Which of these 8 crystals of the Cu3Au type that contain cadmium reaches a lattice parameter a of 4.389 Å, to within 0.010 Å? Candidates were calculated one by one, PBEsol in GPAW. Candidates with their known mean atomic mass:

```
candidate  mean atomic mass (u)
InCd3                       113
ZnCd3                       101
Cd3Ni                        99
CaCd3                        94
NbCd3                       108
TaCd3                       130
Cd3Mo                       108
CdPt3                       174
```

Earlier results for crystals of the Cu3Au type that contain cadmium show that those with a higher mean atomic mass mostly have a smaller lattice parameter a. That guides the choice here.

1. CaCd3 first: 4.546 Å.
2. Above target, so the next candidate has a higher mean atomic mass: InCd3 at 113 u. It gives 4.429 Å.
3. That is above target. Next is TaCd3, with a higher mean atomic mass of 130 u. Result: 4.216 Å.

Nothing found. Going by the data collected and the rule the search follows, the window for mean atomic mass is 113 u to 130 u, and no remaining candidate sits inside it. The nearest value came from InCd3: 4.429 Å.